Adjusting the maximum zone-centre phonon frequency without LO shift of IrO2 (rutile) by varying the strain along [100] under uniaxial stress

Our question concerns IrO2 (rutile): for which strain along [100] under uniaxial stress is its maximum zone-centre phonon frequency without LO shift equal to 753.0 cm⁻¹, within a tolerance of 0.4 cm⁻¹? We answer it by calculation, using the unnamed code with PBEsol. The calculations can be carried out only at the following settings: -2, -1, 0, +1 and +2 %.

To begin with, we try 0 %, and the result is 749.9 cm⁻¹. So far the result is too low. To find out which direction raises it, we try +2 % and obtain 747.1 cm⁻¹. The last two runs define a straight line, which crosses the target at approximately -2.2 %. At the nearest available setting, -2 %, we obtain 755.7 cm⁻¹. A linear estimate from the last two runs places the target near -0.7 %. The closest setting we can use is -1 %, and there the result is 752.9 cm⁻¹. This is within the tolerance of the target, so the search ends here after four runs.